**Matching a wanted band gap within crystals that contain tin**

Among 12 crystals that contain tin, the workflow searches for one with a band gap of 0.762 eV within 0.100 eV. The band gap is obtained from WC calculations in PySCF, one candidate at a time. The crystal structures used here were relaxed beforehand with PBE. The search is guided by the mean atomic mass, which is known for each candidate and listed here.

| candidate | structure | mean atomic mass (u) |
|---|---|---|
| Si2SnO6 | C2 | 30.1 |
| BaAg2SnS4 | I222 | 75.0 |
| SnSiO4 | F-43m | 35.1 |
| Cs2SnCl6 | Fm-3m | 66.4 |
| SnPbO3 | cubic perovskite | 74.8 |
| CsKSnCl6 | F-43m | 55.9 |
| TiSnPb2O6 | Pm | 67.7 |
| Sr2TiSnO6 | Fm-3m | 43.8 |
| Si3SnO8 | C2 | 27.6 |
| Ba2TiSnO6 | Fm-3m | 53.7 |
| MoSnBr2N2 | P-6m2 | 67.1 |
| RbSnCl3 | cubic perovskite | 62.1 |

Earlier results for crystals that contain tin show that those with a higher mean atomic mass mostly have a smaller band gap. The next candidate is chosen with this in mind.

The first candidate is MoSnBr2N2, with a calculated band gap of 0.000 eV. Because the value is too low, the search turns to CsKSnCl6, which has a lower mean atomic mass (55.9 u). The calculation gives 2.460 eV. By a straight line through the two latest results, the target lies near a mean atomic mass of 63.6 u. So next is RbSnCl3, at 62.1 u: 0.788 eV. This crystal is the one that was looked for, so the search ends here.